We search 12 crystals that contain zinc for a mean nearest-neighbour distance of 2.8223 Å, allowing a deviation of 0.0300 Å. The calculations, one candidate at a time, use PET-MAD-S 1.6 in UPET 0.3.1.

The following table shows the known mean atomic mass of all candidates.

| candidate | mean atomic mass (u) |
|---|---|
| MgZn (CsCl type) | 44.84 |
| Zn2InCuSe4 (I-42m) | 78.13 |
| Mg3Zn5Te8 (Cm) | 88.79 |
| ZnS (P6_422) | 48.72 |
| Zn3Cd2Te4Se (Imm2) | 101.03 |
| MgZn3HgS5 (R3m) | 58.13 |
| ZnAg2GeH8 (P3m1) | 30.15 |
| MgZn2CdS4 (P3m1) | 49.46 |
| BaZnGaPt (R3m) | 116.88 |
| ZnCd2Pt (P4/mmm) | 121.32 |
| Zn6Sb3As (R-3m) | 83.25 |
| La2ZnO4 (I4/mmm) | 58.17 |

The choice of candidates is guided by earlier results for crystals that contain zinc, in which a higher mean atomic mass mostly comes with a larger mean nearest-neighbour distance.

As a first candidate we take MgZn3HgS5, which gives 2.3658 Å.

Since we are below the target, the next candidate should have a higher mean atomic mass. We choose Zn3Cd2Te4Se, whose mean atomic mass is 101.03 u, and get 2.6594 Å.

Because the value is below the target, we look for a higher mean atomic mass and take BaZnGaPt (116.88 u). Its result is 2.7484 Å.

That falls short of the target, so we move to ZnCd2Pt, which has a higher mean atomic mass of 121.32 u. The calculation gives 2.8146 Å.

With this result the search is over, because this crystal is the one being sought.